# Screening crystals that contain titanium by density of states near the Fermi level

We look for a density of states near the Fermi level of 0.80 states/eV per atom, to within 0.02 states/eV per atom, among 11 crystals that contain titanium, calculating the candidates one by one with r2SCAN+D3(BJ)+SOC in the unnamed plane-wave code.

The following table summarises what earlier calculations tell us about the volume per atom of each candidate.

\begin{tabular}{lr}
\hline
candidate & volume per atom (Å³) \\
\hline
HfTi2TaN4 (Pmm2) & 10.197 \\
Ti3Ta3SiGe2 (P-62m) & 15.782 \\
Ti5NbC3 (P31m) & 13.099 \\
TiMoN2 (P-6m2) & 9.595 \\
Ti3Sn (Pmmn) & 17.481 \\
HfTi2MoN4 (Pmm2) & 10.009 \\
Zr3Ti3SiGe2 (P-62m) & 17.653 \\
Ti3Nb3SiGe2 (P-62m) & 15.960 \\
Ti2RuMoN2 (Imm2) & 11.432 \\
ZrHfTi2N4 (Pmm2) & 10.562 \\
Ti3Al (Pmmn) & 16.295 \\
\hline
\end{tabular}

Previous results for crystals that contain titanium point to a simple trend, in which those with a larger volume per atom mostly also have a higher density of states near the Fermi level. The choice of candidates follows this trend.

Starting with TiMoN2, we get 0.55 states/eV per atom. The value is too low. Ti5NbC3 has a larger volume per atom, namely 13.099 Å³, so it comes next, giving 0.77 states/eV per atom. That is too low, so next comes a crystal with a larger volume per atom: Ti3Ta3SiGe2, whose volume per atom is 15.782 Å³. It gives 0.73 states/eV per atom. The result for Ti3Ta3SiGe2 moved away from the target, against the rule of thumb, so the volume per atom is not all that counts. We carry on with the search. To bring the result up, we choose Ti3Sn, whose volume per atom is larger at 17.481 Å³. The calculation gives 1.01 states/eV per atom. Going by a linear estimate through the last two results, the target lies at a volume per atom near 16.207 Å³. Among the remaining crystals, Ti3Al is closest with 16.295 Å³, and it gives 0.81 states/eV per atom. Its value matches the target of 0.80 states/eV per atom within the tolerance, so this is the crystal the search was meant to find.